Search for a specific band gap among crystals that contain germanium

The aim was to find, among 11 crystals that contain germanium, a crystal whose band gap is 1.78 eV to within 0.10 eV. Each candidate was calculated separately using SCAN in GPAW 26.7.0. Before these calculations, the structures were relaxed with a different method, PBEsol.

The mean atomic mass of each candidate is already known and is listed below.

```
candidate            mean atomic mass (u)
TiTaGe2 (Pmm2)                         94
Li4GeO4 (P-1)                          18
CaCu2Ge2 (I4/mmm)                      62
Ge2TeS (Cm)                            76
Si14GeC (P-42m)                        30
TiGeO4 (Cmmm)                          31
SiGe (R-3m)                            50
Sc2GeTe2Se2 (I-4m2)                    82
In2SiGeO7 (Cm)                         40
TiTaSi2Ge2 (F222)                      72
GeSiC2 (P-4m2)                         31
```

Earlier results for crystals that contain germanium show that those with a higher mean atomic mass mostly have a smaller band gap, and this is used to guide the choice of candidates.

For the first candidate, TiTaGe2, the band gap comes out as 0.00 eV. Since the result is below the target, I chose a crystal with a lower mean atomic mass, namely CaCu2Ge2 (62 u), which gave 0.00 eV. Too low, so TiGeO4 was next, as its mean atomic mass of 31 u is lower. The result was 1.72 eV. This is the crystal in question, and the search ends after three runs.